# Matching a wanted substitution energy within a set of point defects in crystals that contain nitrogen

Among 12 point defects in crystals that contain nitrogen, we look for one with a substitution energy of 1.4 eV, to within 0.3 eV. Each candidate is calculated in turn with PET-OMat-S, using UPET 0.3.1.

The following table lists the change in volume per atom for each candidate, taken from earlier calculations.

```
candidate,crystal structure,defect,change in volume (%)
Sc2InN3,P-3m1,"Cd-doped, cell of 36 atoms",1.0
WMoN2,Pmc2_1,"Ti-doped, cell of 32 atoms",-0.3
HfTi3N4,Cmmm,"Bi-doped, cell of 32 atoms",4.4
AlGa3In2N6,P3m1,"Zn-doped, cell of 48 atoms",-1.2
Ti6CN5,Cmmm,"Cr-doped, cell of 24 atoms",-0.9
ZrMoN2,P-6m2,"Hf-doped, cell of 36 atoms",-0.2
ScAlN2,P-3m1,"Sn-doped, cell of 48 atoms",0.3
Hf2TiNbN4,P2/m,"Bi-doped, cell of 32 atoms",2.9
HfN,rock salt,"Ga-doped, cell of 32 atoms",-0.6
HfTi2MoN4,P3m1,"Zr-doped, cell of 32 atoms",0.2
Ge3N4,P6_3/m,"B-doped, cell of 28 atoms",-3.9
Ga3AlN4,P3m1,"C-doped, cell of 32 atoms",1.0
```

We are guided by earlier results for point defects in crystals that contain nitrogen, in which those with a larger change in volume per atom mostly show a higher substitution energy.

First we calculate Hf-doped ZrMoN2 and obtain 0.0 eV.

The value falls short, so we go to Cd-doped Sc2InN3, whose change in volume per atom of 1.0 % is larger. We obtain 5.7 eV.

From a linear estimate based on the last two results, the target lies at a change in volume per atom of about 0.1 %. The nearest remaining candidate, Zr-doped HfTi2MoN4 with 0.2 %, gives 0.1 eV.

A straight line through the last two results puts the target at a change in volume per atom of about 0.4 %. Of the remaining candidates, Sn-doped ScAlN2 comes nearest (0.3 %), and it gives 5.3 eV.

After four runs, the search ends without a match. Going by the results so far and the rule we used to guide the search, the crystal we want should have a change in volume per atom between 0.2 % and 0.3 %. None of the untried candidates lies in that interval. The closest result was that of Zr-doped HfTi2MoN4, at 0.1 eV.